This search covers 10 crystals that contain zinc. It looks for a shear modulus of 44.57 GPa, within 1.00 GPa. Each run is a MACE-MPA-0 calculation in MACE for a single candidate.

For each candidate, the formation energy was calculated earlier. The table below collects these values.

| candidate | structure | formation energy (eV/atom) |
|---|---|---|
| ZnCdGeSnO6 | R3 | -1.614 |
| Mg2ZnCdO4 | C2 | -2.019 |
| Zn2CdTeS2 | Imm2 | -0.614 |
| MgZn5O6 | C2 | -1.768 |
| Mg2ZnCdO4 | P-4m2 | -2.047 |
| Zn8Se3S5 | P3m1 | -0.768 |
| Zn3GeO4 | P4/mmm | -1.200 |
| Zn2In2O5 | P6_3/mmc | -1.587 |
| Mg3ZnSi2O8 | R-3m | -2.692 |
| Zn4Si2GeSnO12 | R3 | -1.922 |

For crystals that contain zinc, earlier results link the formation energy to the shear modulus. A higher formation energy mostly means a lower shear modulus. Candidates are chosen accordingly.

First, Mg2ZnCdO4 (C2) is tried. Its shear modulus is 66.44 GPa.

The value lies above the target. So the next candidate should have a higher formation energy. Zn2In2O5 is chosen, at -1.587 eV/atom. Its result is 44.02 GPa.

Its value meets the target of 44.57 GPa within the tolerance. The search stops with this crystal.